For GeSb2Te2Se2 (R3m), the strain along [11-20] under uniaxial stress giving a volume per atom of 28.65 Å³ (within 0.02 Å³) is determined by rev-vdW-DF2 calculations in VASP 6.6.1. Calculations are available only at -1, 0, +1 and +2 %.

A first run at +1 % gives 28.60 Å³.

As the value is too low and stretching a crystal usually gives it more volume, the next run uses +2 %. The result is 28.68 Å³. No available setting reaches the target of 28.65 Å³ within tolerance. The results for the neighbouring settings +1 % and +2 % bracket it, but neither is close enough. The closest is +2 %, with 28.68 Å³, and a straight line between the two results reaches the target at about +1.6 %.